One at a time, 11 crystals of two elements are calculated with PET-OMat-S in UPET until one gives a maximum zone-centre phonon frequency without LO shift of 388.3 cm⁻¹ within 10.0 cm⁻¹.

For each candidate, the mean nearest-neighbour distance from earlier calculations is shown below.

| candidate | structure | mean nearest-neighbour distance (Å) |
|---|---|---|
| FePd | P-3m1 | 2.600 |
| CoSi | Pmmn | 2.335 |
| Cu3Pd7 | C2 | 2.673 |
| NiW | Pmma | 2.610 |
| Co3Pd | P-6m2 | 2.489 |
| CuSn4 | I4/mmm | 3.022 |
| BaSe | rock salt | 3.344 |
| Cu3Ru | Fm-3m | 2.534 |
| Nb2Ru3 | R-3m | 2.741 |
| VP2 | P6/mmm | 2.469 |
| Al5Mo | R32 | 2.723 |

For crystals of two elements, earlier results show that a larger mean nearest-neighbour distance mostly goes with a lower maximum zone-centre phonon frequency without LO shift. This trend guides the choice of the next candidate.

1. The first candidate, CuSn4, gives a maximum zone-centre phonon frequency without LO shift of 117.2 cm⁻¹.
2. A smaller mean nearest-neighbour distance is needed, and CoSi (2.335 Å) is calculated next, returning 383.5 cm⁻¹.

Matching the target of 388.3 cm⁻¹, this crystal is the one sought, found after two runs.